**How the biaxial strain in the (001) plane sets the volume per atom of FePS3 (C2/m)**

For FePS3 (C2/m), we look for the biaxial strain in the (001) plane that brings the volume per atom to 19.0 Å³, allowing a tolerance of 0.1 Å³. Each run is an optB88-vdW calculation in SIESTA. Calculations can be run only at the settings -2.4, -1.2, 0, +1.2 and +2.4 %.

The first run, at +2.4 %, gives 20.3 Å³. The result is too high. Physics helps with the next choice here: stretching a crystal usually gives it more volume. Following this, we move to 0 %, which gives 19.7 Å³.

Fitting a straight line to the last two points, we expect the target at roughly -2.8 %. The closest available choice, -2.4 %, yields 19.0 Å³. This value is close enough to the target, so the search is finished.